Finding the biaxial strain in the (0001) plane that gives MgCdC2S6 (R-3) a desired volume per atom

Suppose we need the volume per atom of MgCdC2S6 (R-3) to be 19.67 Å³, within 0.01 Å³. Calculations with PBE in VASP tell us which biaxial strain in the (0001) plane achieves this. Calculations are available only at the following settings: -0.5, 0, +0.5 and +1 %.

Starting at 0 %, the result is 19.75 Å³.

The value so far is too high. Since stretching a crystal usually gives it more volume, the next setting to try is -0.5 %, which gives 19.67 Å³. The result lies within the tolerance of the target value, so no further runs are needed.